**Choosing one of the crystals of space group P3m1 by its elastic constant C33**

In this part I wanted to find out which of 14 crystals of space group P3m1 has an elastic constant C33 of 125.89 GPa, within 10.00 GPa. I calculated the elastic constant C33 for one candidate at a time with PBE in VASP. From earlier calculations, I already knew the mean nearest-neighbour distance of each candidate. These values are listed here:

```json
[
  {"candidate": "Pb6TeSe5", "mean nearest-neighbour distance (Å)": 3.06},
  {"candidate": "Al2InP3", "mean nearest-neighbour distance (Å)": 2.41},
  {"candidate": "Ga2CO", "mean nearest-neighbour distance (Å)": 1.99},
  {"candidate": "ScInPN", "mean nearest-neighbour distance (Å)": 2.28},
  {"candidate": "LiCuCl2", "mean nearest-neighbour distance (Å)": 2.36},
  {"candidate": "Be3HgSeS3", "mean nearest-neighbour distance (Å)": 2.19},
  {"candidate": "Al3GaIn2Sb6", "mean nearest-neighbour distance (Å)": 2.73},
  {"candidate": "Mg2Hg2SeS3", "mean nearest-neighbour distance (Å)": 2.53},
  {"candidate": "Si2PbC3", "mean nearest-neighbour distance (Å)": 1.94},
  {"candidate": "AlBP2", "mean nearest-neighbour distance (Å)": 2.09},
  {"candidate": "Al3SbAs2", "mean nearest-neighbour distance (Å)": 2.52},
  {"candidate": "CsAu3AsCl", "mean nearest-neighbour distance (Å)": 2.66},
  {"candidate": "SiC2", "mean nearest-neighbour distance (Å)": 1.70},
  {"candidate": "LaYO3", "mean nearest-neighbour distance (Å)": 2.33}
]
```

I chose the next candidate based on earlier results for crystals of space group P3m1, where a larger mean nearest-neighbour distance usually comes with a lower elastic constant C33. For Al2InP3, the first candidate, I got an elastic constant C33 of 147.41 GPa. Since the result was above the target, I moved to a larger mean nearest-neighbour distance and tried Al3SbAs2 (2.52 Å), which gave 121.91 GPa. So this is the crystal I was searching for, and I stopped at this point.